Which biaxial strain in the (0001) plane puts the volume per atom of MgCO3 (R-3c) at 9.468 Å³, allowing 0.010 Å³ either way? Runs with TPSS in VASP provide the answer. Runs were possible at a fixed set of values, namely -1, -0.5, 0, +0.5 and +1 %.

The search begins at +1 %, which gives 9.593 Å³.
The result is too high. Basic physics says that stretching a crystal usually gives it more volume. This makes +0.5 % the sensible next setting. It returns 9.533 Å³.
The last two runs define a straight line. It hits the target at roughly -0.04 %. At 0 %, the nearest setting, the value is 9.468 Å³.
That counts as a match for 9.468 Å³. The search stops after three runs.